Using PBE+D3(BJ) in GPAW 26.7.0, runs on Mo4TeSe6S (Pm) are made at several values of strain along [010] under uniaxial stress until the minimum direct gap comes to 1.10 eV, within 0.01 eV. Only the settings 0, +1.5, +3 and +4.5 % were available for the calculations.

The series began at 0 %, with a result of 1.00 eV. Since the first run already sat at the end of the range and fell short of the target, the only settings left to test are on the opposite side. Setting +3 % was taken next and gave 1.08 eV. The target was approached but not reached. The next run was therefore made further along, at +4.5 %, and it gave 1.10 eV. This result falls within the accepted tolerance around the target of 1.10 eV. No further setting was tested.

The runs described above are listed below in the order in which they were carried out.

```
strain (%)  minimum direct gap (eV)
0                              1.00
3                              1.08
4.5                            1.10
```